The task is to find, among 14 crystals that contain boron, one with a density of 4.9 g/cm³, to within 0.2 g/cm³. Each candidate needs its own PBEsol calculation in the unnamed plane-wave code.

The table gives the mean atomic mass, already known, for every candidate.

| candidate | mean atomic mass (u) |
|---|---|
| MoB (WC type) | 53.38 |
| RbBF4 (Cmcm) | 28.71 |
| Ca3BPO3 (P6_3/mmc) | 26.25 |
| Al2B4Sb2PN3 (Pm) | 34.48 |
| Al3BAs4 (P3m1) | 48.93 |
| HfNbB4 (P6/mmm) | 52.44 |
| TiNbB4 (P6/mmm) | 30.67 |
| GaCu2BSe4 (I-4) | 65.44 |
| AuBS2 (I-42d) | 67.97 |
| BaB2H2 (P-3m1) | 32.19 |
| FeNiB2 (Amm2) | 34.04 |
| Zr2RuB (P6_3/mmc) | 73.58 |
| Sc2BN3 (P4/mmm) | 23.79 |
| Al2InB3SbAs5 (Cm) | 58.13 |

We pick candidates with a simple rule that holds for crystals that contain boron: a higher mean atomic mass usually comes with a higher density.

1. First you compute Al2B4Sb2PN3 and get 4.2 g/cm³.
2. The value is too low. Next is Al3BAs4, whose mean atomic mass of 48.93 u is higher, and the result is 4.0 g/cm³.
3. The result for Al3BAs4 moves away from the target, against the rule of thumb, so the mean atomic mass is not all that counts. The search continues. To raise the value, you take Al2InB3SbAs5, with a higher mean atomic mass (58.13 u), and obtain 4.9 g/cm³.

The value is close enough to 4.9 g/cm³, so this crystal is the answer.